Screening of crystals that contain silicon for a target effective hole mass

Among 11 crystals that contain silicon, the aim was to find one with an effective hole mass of 1.63 mₑ, within 0.06 mₑ. Each candidate was calculated separately with PBE in SIESTA 5.4.2.

The table below lists the band gap of each candidate, taken from earlier calculations.

| candidate | band gap (eV) |
|---|---|
| Hf2TiSiO8 (Cmm2) | 2.0 |
| HfSiO4 (P-42_1m) | 3.0 |
| HfSi4GeN8 (R3m) | 1.3 |
| HfSi2SnO8 (P-1) | 2.4 |
| ZrHf2SiO8 (P-4m2) | 1.7 |
| Si2GeSn3Se12 (P1) | 0.9 |
| ZrHf2SiO8 (Cm) | 3.5 |
| ZrHf2SiO8 (Pmm2) | 1.6 |
| HfSi2SnO8 (Cmmm) | 2.2 |
| Li4SiCS6 (C2) | 1.2 |
| ZrSi4GeN8 (R3m) | 1.2 |

For crystals that contain silicon, earlier results had shown that a larger band gap mostly went with a larger effective hole mass. The next candidate was chosen with this in mind.

The first calculation was for HfSi4GeN8, and the result was 0.61 mₑ.

Because the result was too low, the search turned to a larger band gap. HfSi2SnO8 (Cmmm), with a band gap of 2.2 eV, gave 1.58 mₑ.

Since this was close enough to 1.63 mₑ, this crystal was the one looked for and the search ended after two runs.